Search over pressure for a target mean nearest-neighbour distance in LaMoP3 (Ama2)

The target is a mean nearest-neighbour distance of 2.448 Å for LaMoP3 (Ama2), with a tolerance of 0.001 Å. We vary the pressure and compute each setting with PBEsol in Quantum ESPRESSO. The setup permits runs at 0, 1, 2 and 4 GPa. No intermediate or further settings enter the calculation.

Starting at 0 GPa, we find 2.443 Å. The value from the first run is too low. That run used an extreme setting, so the search moves to the one side left open and tries 2 GPa. The result is 2.447 Å. This lies within the tolerance, and the search ends after two runs.